At which biaxial strain in its plane does the ionisation energy of SnSb2Te4 (single layer) come to 4.731 eV, within 0.020 eV? We answer this with PBEsol calculations in PySCF 2.15.1. Only the following settings can be computed: -1, 0, +1 and +2 %.

The search begins at 0 %. This gives 4.874 eV. Too high. A single run cannot show the direction. The next run is at +2 %. It yields 5.043 eV. Draw a straight line through the last two points. It meets the target near -1.7 %. At -1 %, the closest setting, we get 4.731 eV. The target of 4.731 eV is met within the tolerance. The search stops here.